Finding the share of Pd replaced by Ag that gives MgPdSb (half-Heusler) a desired entropy at 298 K

To find out which share of Pd replaced by Ag gives MgPdSb (half-Heusler) an entropy at 298 K of 36.05 J/(K·mol of atoms), within 0.20 J/(K·mol of atoms), we carry out a series of PET-OMAD-S calculations in UPET. Calculations are available only at the following settings: 0, 25, 50, 75 and 100 %.

Starting at 25 %, the result is 36.47 J/(K·mol of atoms). Since the result is too high and one point says nothing about the trend, we add a run at 0 %. It gives 35.96 J/(K·mol of atoms). With that, the target is met within the tolerance, and the search ends. An interpolation between the runs places the exact value of 36.05 J/(K·mol of atoms) at roughly 4.4 %.